Finding the biaxial strain in the (0001) plane at which LaAlO3 (R-3c) attains a chosen band gap

Using r2SCAN+D3(BJ)-ATM in the unnamed code, I searched for the biaxial strain in the (0001) plane at which the calculated band gap of LaAlO3 (R-3c) equals 3.896 eV to within 0.020 eV. Calculations can be carried out only at the following settings: -4.5, -3, -1.5 and 0 %.

The initial calculation at −3 % resulted in 4.019 eV.

The result is too high, but one point cannot show the direction of change, so I added a run at −4.5 %. This gave 3.897 eV. This lies within the tolerance around the target of 3.896 eV, so I ended the search after two runs.